## Locating a chosen volume per atom among crystals that contain lithium

The goal is a crystal with a volume per atom of 19.24 Å³, within 0.40 Å³. The candidates are 10 crystals that contain lithium. We compute them one after another with PBE in SIESTA. The following table gives the known mean atomic mass for all candidates.

```
candidate   structure  mean atomic mass (u)
NaLiTaO2         P3m1                 48.58
LiSbF6            R-3                 30.34
LiRuF6            R-3                 27.75
LiNbWO6            R3                 42.19
LiNiH2         P4/mmm                 16.91
LiInTe2        I4/mcm                 94.24
LiBiO3            R-3                 52.78
LiPt3      Cu3Au type                148.05
Li5NbO5          C2/m                 18.87
LiAg3           Fm-3m                 82.64
```

Earlier results for crystals that contain lithium show that a higher mean atomic mass mostly goes with a larger volume per atom. This trend guides the choice of candidates.

The first candidate is LiNbWO6. Its volume per atom comes out as 12.13 Å³. This falls short of the target. The next candidate has a higher mean atomic mass. We choose LiInTe2, with 94.24 u, which yields 29.69 Å³. Fitting a straight line to the last two results gives a mean atomic mass of about 63.26 u. Of the candidates left, LiBiO3 lies closest with 52.78 u. The calculation returns 13.32 Å³. A straight line through the last two results puts the target at a mean atomic mass of about 67.77 u. Among the remaining candidates, LiAg3 comes nearest, at 82.64 u. It gives 17.07 Å³. The search ends without a match. The results so far and the search rule place the wanted crystal at a mean atomic mass between 82.64 u and 94.24 u. No untried candidate has a mean atomic mass in that range. The closest result was that of LiAg3, at 17.07 Å³.